A band gap of 2.0 eV, within 0.1 eV, is the target. The 10 candidates are crystals of space group P3m1 that contain sulfur, and each is calculated individually with PBE in GPAW 26.7.0.

Earlier calculations provide the mean nearest-neighbour distance of the candidates. The following table summarises them.

| candidate | mean nearest-neighbour distance (Å) |
|---|---|
| ZnS | 2.356 |
| HgPbTeS | 2.805 |
| Cd6Se5S | 2.646 |
| Zn4Hg4Te3SeS4 | 2.479 |
| Cd4TeSeS2 | 2.614 |
| Sc2CS | 2.211 |
| Mg2BeSeS2 | 2.314 |
| Pd2Pt2Te2SeS | 2.693 |
| Mg6Se5S | 2.556 |
| ZnHgS2 | 2.439 |

Earlier results for crystals of space group P3m1 that contain sulfur show that those with a larger mean nearest-neighbour distance mostly have a smaller band gap. This guides the choice of candidates. The first candidate, HgPbTeS, gives 0.2 eV. A result that is too low calls for a smaller mean nearest-neighbour distance. The candidate Zn4Hg4Te3SeS4 has 2.479 Å. It yields 0.0 eV. The result for Zn4Hg4Te3SeS4 runs against the expected trend. Thus the mean nearest-neighbour distance is not the only factor. Since the result is too low, Mg2BeSeS2 is chosen next for its smaller mean nearest-neighbour distance of 2.314 Å. It yields 2.5 eV. A straight line through the last two points indicates a mean nearest-neighbour distance of about 2.347 Å, and ZnS, whose mean nearest-neighbour distance of 2.356 Å is the nearest among the rest, returns 2.0 eV. This value is within the tolerance. The search thus ends after four runs with this crystal.